Target: a surface energy of 2.40 J/m², within 0.08 J/m², among 15 films with (10-10) faces. Each candidate is calculated in turn using PET-OMat-S in UPET.

For each candidate, the mean nearest-neighbour distance from earlier calculations is as follows.

| candidate | crystal structure | film | mean nearest-neighbour distance (Å) |
|---|---|---|---|
| Hf2NbN3(10-10) | P-3m1 | 5.5 Å | 2.07 |
| Zr2NbN3(10-10) | P-3m1 | 11.0 Å | 2.16 |
| ZrTiN2(10-10) | R-3m | 5.4 Å | 2.01 |
| PdPt2Sn6(10-10) | P-3m1 | 15.7 Å | 2.78 |
| MnTe(10-10) | NiAs type | 14.6 Å | 2.82 |
| K3I2Br(10-10) | P-3m1 | 8.6 Å | 3.31 |
| CoAg(10-10) | R-3m | 5.4 Å | 2.48 |
| Fe2Co3Ge(10-10) | P-3m1 | 6.9 Å | 2.37 |
| TiTa2C3(10-10) | P-3m1 | 5.4 Å | 2.03 |
| TiCrP(10-10) | P-62m | 22.0 Å | 2.40 |
| PdPtSi(10-10) | P-62m | 5.6 Å | 2.41 |
| Ti(10-10) | hcp | 5.1 Å | 2.77 |
| Co2NiSi6(10-10) | P-3m1 | 13.1 Å | 2.30 |
| Al5W(10-10) | P6_322 | 8.4 Å | 2.68 |
| CoSn(10-10) | P6/mmm | 7.5 Å | 2.56 |

Earlier results suggest that, within films with (10-10) faces, the surface energy is mostly lower where the mean nearest-neighbour distance is larger. This informs the next choice. Candidate one is Ti(10-10): 1.81 J/m². Below target. Next is CoAg(10-10), whose mean nearest-neighbour distance is smaller, at 2.48 Å. It returns 1.06 J/m². The rule of thumb fails for CoAg(10-10), whose result lies further from the target. The mean nearest-neighbour distance is not the only factor. The search goes on. As the value is below the target, ZrTiN2(10-10) is chosen next for its smaller mean nearest-neighbour distance of 2.01 Å. It yields 2.43 J/m². The result is close enough to the target, and the search among crystals stops here.